The aim here is to find the strain along [100] under uniaxial stress at which BaHfGe2Cl (Cc) has a transverse strain of 0.460 %, within 0.040 %. The transverse strain was calculated with PET-MAD-S 1.6 in UPET. Only the settings -2.4, -1.2, +1.2 and +2.4 % are accessible in these calculations.

A first run at +2.4 % gives -0.421 %.

At this point the value is too low. It is known that a crystal that is stretched in one direction usually shrinks across it. Following this, we chose +1.2 %, which gives -0.205 %.

Fitting a straight line to the last two points gives an estimate of about -2.5 %. The next run is at the nearest available setting, -2.4 %, and gives 0.455 %.

This is within the tolerance of the target, and the search ends here.